Task: find the pressure that brings the band gap of LuYGaN3 (Imm2) to 2.239 eV (tolerance 0.006 eV). Method: HSE06@PBE, program: GPAW. The geometries come from an earlier relaxation with PBE. The set of settings for which results can be obtained is limited to 0, 3, 6, 9 and 12 GPa.

First run: 3 GPa, result 2.258 eV. Too high. To find the direction, a second run follows at 0 GPa, with the result 2.290 eV.

A line through the last two points meets the target at about 4.8 GPa. The run at 6 GPa, the nearest setting, yields 2.243 eV. This meets the target 2.239 eV within the tolerance. The search ends, having taken three runs.

The complete sequence of runs is given in the following table.

<table>
<tr><th>pressure (GPa)</th><th>band gap (eV)</th></tr>
<tr><td>3</td><td>2.258</td></tr>
<tr><td>0</td><td>2.290</td></tr>
<tr><td>6</td><td>2.243</td></tr>
</table>